At which biaxial strain in the (110) plane does the volume per atom of TiPt3 (Cu3Au type) reach 15.409 Å³, within 0.010 Å³? We answer this with calculations using MEAM in LAMMPS 22 Jul 2025. Runs are available at -0.5, 0, +0.5 and +1 % and at no other settings.

A first calculation at 0 % yields 15.335 Å³. It helps to recall that stretching a crystal usually gives it more volume. With the value too low, this points us toward +0.5 %, which gives 15.410 Å³. This is within the tolerance of the target, so the search ends here after two runs.